This search covers 12 crystals that contain phosphorus. The target is an effective hole mass of 0.301 mₑ, within 0.010 mₑ, calculated with PBEsol in VASP 6.6.1 for one candidate at a time. Values of band gap from prior calculations are available for all candidates:

```
candidate          band gap (eV)
Al3In5As4P4 (Cm)            0.63
AlGa3In2As5P (Cm)           0.36
Al3Ga2As2P3 (R3m)           1.16
Al3Ga4P7 (R3m)              1.38
Mg2PI (R-3m)                0.82
Al5InP6 (Pmm2)              1.27
AlGa2In3P6 (P31m)           0.96
Al7As6P (R3m)               1.28
Ga4InSb2P3 (Cm)             0.32
B3As2P (Imm2)               1.01
Ga5InP6 (R3)                1.18
Al5As3P2 (I-4m2)            1.30
```

Previous calculations on crystals that contain phosphorus show a tendency for the effective hole mass to be larger when the band gap is larger, and this informs the selection.

Starting with B3As2P, the result is 0.257 mₑ. This is too low, so a crystal with a larger band gap is taken next: Ga5InP6, whose band gap is 1.18 eV. It gives 0.243 mₑ. The result for Ga5InP6 does not follow the rule of thumb and lies further from the target. Factors other than the band gap must matter, so the search is continued. Since the result is too low, Al5As3P2 is chosen next for its larger band gap of 1.30 eV. The result is 0.295 mₑ. This crystal fulfils the requirement. No further candidates are examined.